Adjusting pressure to reach a chosen Fermi velocity in TiRu (CsCl type)

I wanted to find the pressure at which the Fermi velocity of TiRu (CsCl type) reaches 7.528 ×10⁵ m/s, within 0.020 ×10⁵ m/s, using PBEsol calculations in VASP 6.6.1. Only the settings 0, 2.5, 5, 7.5 and 10 GPa are open to me for calculations.

I started at 2.5 GPa and obtained 7.445 ×10⁵ m/s. With the value too low and only one run done, I chose 5 GPa as a probe. It gave 7.524 ×10⁵ m/s. The result lies within the tolerance of the target, so no further runs are needed.